In this exercise, the effective hole mass of 8 crystals of space group P-4m2 is calculated one candidate at a time, using GLLB-SC in GPAW 26.7.0, until one comes within 0.01 mₑ of 0.18 mₑ. Before these calculations, all structures were relaxed using PBEsol.

Earlier calculations have already provided the band gap for all the candidates, which are listed here.

```
candidate	band gap (eV)
AlGa2InAs4	1.0
MgHgSe2	1.6
ZnCd2HgS4	1.8
ScAlN2	4.4
ZnCd2HgSe4	0.9
GaInP2	1.9
Al3GaSb4	1.5
ZnCd2HgTe4	0.9
```

Earlier results for crystals of space group P-4m2 show that those with a larger band gap mostly have a larger effective hole mass, and we use this to guide the choice.

The search begins with ZnCd2HgTe4, for which the result is 0.14 mₑ. The value lies below the target, and the next choice is therefore AlGa2InAs4, with a larger band gap of 1.0 eV. Its result is 0.13 mₑ. Against expectation, the result for AlGa2InAs4 is further from the target. This shows that the band gap alone does not determine the outcome. We continue the search. Since the value is too low, we try MgHgSe2, whose band gap is larger at 1.6 eV. The result is 0.30 mₑ. This is too high, so the next candidate should have a smaller band gap: Al3GaSb4, with 1.5 eV. It gives 0.18 mₑ. The target of 0.18 mₑ is met within the tolerance, so this is the crystal we wanted.